### In search of the right strain along [0001] under uniaxial stress: the volume per atom of HfTiCN (R3m)

Calculations with PBE, performed in CP2K 2026.2, are used to locate the strain along [0001] under uniaxial stress at which HfTiCN (R3m) has a volume per atom of 11.12 Å³, within 0.01 Å³. Calculations are available only at the following settings: -1.5, 0, +1.5 and +3 %.

Starting at 0 % gives a value of 11.03 Å³. It is well established that stretching a crystal usually gives it more volume. As the current result was too low, the setting +3 % was the sensible next choice, and it returned 11.22 Å³.

A straight line through the previous two results meets the target at approximately +1.4 %. Running at the nearest available setting, +1.5 %, gives 11.12 Å³. With this result inside the tolerance, the search is complete after three runs.

The following table summarises each of these runs in turn, from the first to the last.

| strain (%) | volume per atom (Å³) |
|---|---|
| 0 | 11.03 |
| 3 | 11.22 |
| 1.5 | 11.12 |